Finding a crystal with a given electron affinity among films that contain oxygen

The search covers 12 films that contain oxygen, with the goal of an electron affinity of 3.9 eV within 0.1 eV. One candidate at a time is calculated with PBE0@PBE, run in GPAW. Structural relaxation was carried out in advance with PBE, and the values were calculated for those structures. The table below gives the band gap of each candidate, taken from earlier calculations.

```
candidate	crystal structure	film	band gap (eV)
Na2TaNbO6(11-20)	R-3	11.1 Å	5.37
Sn3S2O4(100)	–	7 Å, S at the surface	1.77
TaNbO5(010)	Cm	7.7 Å	5.05
Na2HgO2(110)	I4/mmm	9.8 Å	4.19
Si5S2O8(0001)	–	9 Å, S at the surface	4.90
LaYO3(010)	P2_1/m	3.8 Å	5.31
LaNbO4(001)	I4_1/a	5.9 Å	7.07
TaAlO4(010)	Pbcn	5.7 Å	6.96
YNbO4(001)	P2/c	5.3 Å	6.71
MgO(110)	rock salt	7.5 Å	4.18
Mg2CdO3(010)	Immm	4.5 Å	3.85
Zn3CdO4(10-10)	–	11 Å, Cd at the surface	2.62
```

In earlier results for films that contain oxygen, candidates with a larger band gap have mostly had a smaller electron affinity. This is used here to narrow the choice. Starting with Na2TaNbO6(11-20), we obtain 2.6 eV. To raise the value toward the target, we move to a smaller band gap with Mg2CdO3(010), whose band gap is 3.85 eV. Its result is 2.8 eV. As the result falls short of the target, we turn to a crystal with a smaller band gap, namely Zn3CdO4(10-10) (2.62 eV), which yields 4.2 eV. The closest that any computed crystal came was 4.2 eV, for Zn3CdO4(10-10). The earlier results and the search rule suggest that a crystal meeting the target of 3.9 eV would have a band gap between 2.62 eV and 3.85 eV. As no untried candidate lies between these two values, the search ends at this point with no crystal found.